We look for a crystal with a density of states near the Fermi level of 1.558 states/eV per atom, allowing 0.050 states/eV per atom, among 9 crystals of space group F-43m that contain tin. One candidate at a time is calculated with LDA in FLEUR MaX-R8.1. Before these calculations, the structures had been relaxed with another method, PBE. Each candidate's mean atomic mass is known from the start and appears in the following table.

```
candidate  mean atomic mass (u)
Co2AgSn                      86
CuAuPtSn                    144
Ni2AgSn                      86
AuPdPtSn                    154
AgAu2Sn                     155
CoAuPtSn                    142
MgAu4Sn                     155
AgPd2Sn                     110
InAuPtSn                    156
```

Earlier data on crystals of space group F-43m that contain tin show a tendency that helps here. Those with a higher mean atomic mass mostly have a lower density of states near the Fermi level, and the next candidate is chosen accordingly.

The search starts with InAuPtSn, which gives 0.509 states/eV per atom. The value is too low. A lower mean atomic mass should help, so Co2AgSn (86 u) is next. Its result is 1.548 states/eV per atom. With this result the search is complete, and this is the crystal that was looked for.